Tuning Ga2In4Se5S (single layer) to a set minimum direct gap through the biaxial strain in its plane

The minimum direct gap of Ga2In4Se5S (single layer) depends on the biaxial strain in its plane. Which biaxial strain in its plane gives 1.59 eV, within 0.02 eV? PBEsol calculations in GPAW 26.7.0 are used to find out. Runs are available only at -1.5, -0.75, 0, +0.75 and +1.5 %.

First run: 0 %, giving 1.86 eV. The result is too high. One point does not give a direction. So the next run is at +0.75 %, giving 1.72 eV. The last two runs, joined by a straight line, point to about +1.45 %. The closest available setting is +1.5 %, which gives 1.58 eV. This is within the tolerance. The search ends.